We wish to determine the biaxial strain in the (0001) plane for which SiC5 (P3m1) has a strain normal to the plane of −0.38 %, allowing a tolerance of 0.04 %. Each trial is a calculation with PET-OMat-S, carried out in UPET. Calculations are available only at the following settings: -1.5, -0.75, +0.75 and +1.5 %.

A first calculation at +0.75 % gives a value of −0.18 %. We know from physics that a crystal that is stretched in a plane usually gets thinner across it. With the present value too high, the appropriate next setting is +1.5 %, and the calculation there gives −0.35 %. The result therefore meets the target within the tolerance. In total, two runs were needed.